# Target mean nearest-neighbour distance for Ti3Nb (Imm2): a search over biaxial strain in the (100) plane

This workflow looks for the biaxial strain in the (100) plane that brings the mean nearest-neighbour distance of Ti3Nb (Imm2) to 2.711 Å, allowing a deviation of 0.003 Å, and answers the question with PBE calculations in VASP. No runs can be made between the listed settings, which are -3, -2, -1 and 0 %.

The search begins at 0 %, where the calculation gives 2.756 Å.
The latest result is too high. The next setting is taken from the side indicated by the fact that stretching a crystal usually moves its atoms apart, so the search proceeds to -2 %, where the value is 2.711 Å.
With this, the target of 2.711 Å is met within the tolerance, and no further runs are needed.